The aim is to find the share of S replaced by Te at which the formation energy of InS (Pnnm) equals -0.3601 eV/atom to within 0.0100 eV/atom. Calculations were performed with PBEsol in VASP. The computed settings are restricted to 0, 25, 50, 75 and 100 %.

At 25 %, the first calculation yields -0.4346 eV/atom. The value is too low. To determine the direction of change, a second run at 50 % was made, which gives -0.3557 eV/atom.

This value lies within the tolerance of the target, and the search stops here. The setting that would give exactly -0.3601 eV/atom, interpolated between the runs, is about 48.6 %.